This entry determines, by calculations with LDA in PySCF, the strain along [111] under uniaxial stress that brings the minimum direct gap of AlP (zinc blende) to 2.707 eV within 0.020 eV. The crystal structures had previously been relaxed with r2SCAN. The available runs are limited to the settings 0, +1.2, +2.4 and +3.6 %.

A first run at +1.2 % gives 3.062 eV. This is too high, and a single run cannot show which way to move, so a second run is made at +2.4 %. It gives 2.904 eV. Drawing a straight line through the two latest results gives roughly +3.9 %. The run is made at +3.6 %, the nearest available, and returns 2.718 eV. The result meets the target within the tolerance, and the search stops here, after three runs.